The density of Te (Pm-3m) should reach 6.730 g/cm³, within 0.004 g/cm³. The biaxial strain in the (110) plane needed for this is found by PBEsol calculations in VASP. Calculations are available only at -1.5, -0.75, 0, +0.75 and +1.5 %.

Starting at 0 %, the result is 6.771 g/cm³.
The current value is too high, and stretching a crystal usually lowers its density. The search therefore moves to +0.75 %, which yields 6.731 g/cm³.
The result meets the target of 6.730 g/cm³ within tolerance, so the search stops here, after two runs.